Runs with PET-MAD-S 1.6 in UPET were carried out on YSc6InN8 (C2/m) to find the pressure that gives a density of 5.39 g/cm³, within 0.02 g/cm³. Runs are possible at 0, 3, 6, 9 and 12 GPa and at no other settings.

A first run was made at 0 GPa, giving 5.10 g/cm³. Because pressure raises the density, a value that is too low indicates on which side the next setting should lie. The run is therefore made with 3 GPa. It gives 5.18 g/cm³.

Drawing a straight line through the last two results gives about 10.9 GPa for the target. At 12 GPa, the nearest setting available, 5.40 g/cm³ was found. As the target is reached within the tolerance, the search is stopped. Three runs were made in all.